# Determination of the biaxial strain in the (001) plane at which Y2ZnRh (P4/mmm) attains a target volume per atom

For Y2ZnRh (P4/mmm), the biaxial strain in the (001) plane giving a volume per atom of 21.85 Å³, with a tolerance of 0.06 Å³, was searched for. The calculations were carried out at the PBE level using VASP. Runs are available at -3, -1.5, 0, +1.5 and +3 % only.

At 0 %, a value of 21.52 Å³ was obtained in the first run.
So far the result is too low. It is known that stretching a crystal usually gives it more volume. Accordingly, +3 % is chosen as the next setting, and 22.17 Å³ is obtained.
According to a straight line through the last two runs, the target lies at about +1.5 %. The closest setting available, +1.5 %, gave 21.84 Å³.
The target of 21.85 Å³ is thus met within the tolerance, and the search is ended after three runs.